# Finding the pressure that gives HfTiPb2O6 (Amm2) a prescribed lattice parameter c

For HfTiPb2O6 (Amm2), the lattice parameter c depends on the pressure. The aim is to find the setting that gives 8.0902 Å within a tolerance of 0.0100 Å, and MACE-MPA-0+D3(BJ) calculations in MACE are used for this. The settings at which a calculation may be performed are restricted to 0, 1.5, 3 and 6 GPa.

The first run, at 3 GPa, gives 8.1678 Å. It is known that pressure usually shortens the lattice parameters. With the current value too high, the setting is therefore moved to 6 GPa, and 8.0900 Å is obtained. The result agrees with the target within the tolerance, so the search is stopped after two runs. By interpolation between the runs, a value of exactly 8.0902 Å is estimated at approximately 5.99 GPa.